Target: a density of 4.342 g/cm³, within 0.300 g/cm³. Candidates: 10 crystals that contain chromium. Method: revTPSS in VASP 6.6.1, one calculation per candidate.

For every candidate, the mean atomic mass is known in advance, as the table shows.

| candidate | mean atomic mass (u) |
|---|---|
| Cr3Pt (Pm-3n) | 88 |
| CrWO6 (P4mm) | 41 |
| NaCrO2 (C2/m) | 27 |
| CrSb (NiAs type) | 87 |
| TaCrN2 (P4/mmm) | 65 |
| Cr2FeO4 (spinel) | 32 |
| CrB4 (Pnnm) | 19 |
| CrS (NiAs type) | 42 |
| CrB (I4_1/amd) | 31 |
| TiNbCrN3 (P3m1) | 39 |

For crystals that contain chromium, earlier data suggest the mean atomic mass and the density mostly rise together: a higher mean atomic mass usually means a higher density. This steers the search.

First up is Cr2FeO4, which gives 5.071 g/cm³. That is too high, so a crystal with a lower mean atomic mass is next: NaCrO2, whose mean atomic mass is 27 u. It gives 4.355 g/cm³. That is a match, which ends the search after two runs.